Which of 11 hafnium vacancies has a defect formation energy of 6.08 eV, within 0.30 eV? We calculated the defect formation energy for one candidate at a time with PET-OMAD-S in UPET 0.3.1.

The outward shift of the neighbours of each candidate is already known from earlier calculations:

```
candidate      crystal structure                                             defect  mean outward shift of neighbours (Å)
ScHfSi                  P6_3/mmc                       Hf vacancy, cell of 35 atoms                                 -0.01
HfTiSi2                   Pmn2_1                       Hf vacancy, cell of 31 atoms                                 -0.09
HfO2                      P2_1/c                       Hf vacancy, cell of 23 atoms                                  0.20
ZrHfCN                       R3m                       Hf vacancy, cell of 27 atoms                                  0.12
SrHfRu2Si2                  P4mm                       Hf vacancy, cell of 23 atoms                                 -0.01
Hf6C5                       C2/m         Hf vacancy (site 2 of 2), cell of 32 atoms                                  0.11
HfN                    rock salt                       Hf vacancy, cell of 53 atoms                                  0.06
HfTa2NbC4                   Cmmm                       Hf vacancy, cell of 31 atoms                                  0.00
HfTaC2                      R-3m                       Hf vacancy, cell of 27 atoms                                  0.04
Hf2TiC3                    P-3m1                       Hf vacancy, cell of 23 atoms                                  0.07
Hf6Ta2TeSe14S                  –  Hf vacancy (site 3 of 4), sheet, cell of 23 atoms                                 -0.09
```

Among earlier results for hafnium vacancies, those with a larger outward shift of the neighbours mostly have a higher defect formation energy, which guides the choice here.

The first candidate is the Hf vacancy in Hf6Ta2TeSe14S, with a defect formation energy of 5.02 eV. The result is below the target, so we moved to the Hf vacancy in ScHfSi, whose outward shift of the neighbours is larger at -0.01 Å. It gives 0.45 eV. The rule of thumb fails for the Hf vacancy in ScHfSi, whose result moved away from the target. Clearly the outward shift of the neighbours is not the whole story, and the search continues. Since the value falls short, we chose the Hf vacancy in ZrHfCN, with a larger outward shift of the neighbours of 0.12 Å, and obtained 6.04 eV. So this is the one, and the search is complete after three runs.